# Which share of Cu replaced by Pd gives Nb2Al3Cu (P6_3/mmc) the distance to the site's neighbours we want

So for Nb2Al3Cu (P6_3/mmc), we're looking for the share of Cu replaced by Pd where the distance to the site's neighbours comes out at 2.4923 Å, within 0.0010 Å. The runs are HSE06, done in the unnamed code. Runs are possible at 0, 8.33, 16.67 and 25 %. That's the full list.

We start at 8.33 %. That gives 2.5054 Å.

The value is too high. To see which way it moves, we need a second run. At 25 % it's 2.5120 Å.

Oops, further off than before. We go the other way, to 0 %. It gives 2.4929 Å.

That is within the tolerance. We stop here.